The shear strain between [100] and [001] at which the band gap of Ge2SeS (Pmn2_1) attains 1.309 eV, to within 0.007 eV, is to be determined. For this purpose, calculations are carried out with G0W0@PBE using VASP. The structures used here had previously been relaxed with rVV10. The settings open to calculation are restricted to 0, +1.2, +2.4 and +3.6 %.

The starting point is +1.2 %, for which 1.357 eV is found. The result lies above the target, and one run does not indicate the direction of change. A second run is therefore made at +3.6 %, giving 1.256 eV. A straight line through the last two runs reaches the target at about +2.3 %. The nearest available setting is +2.4 %, which gives 1.305 eV. This is within the tolerance, and the search ends.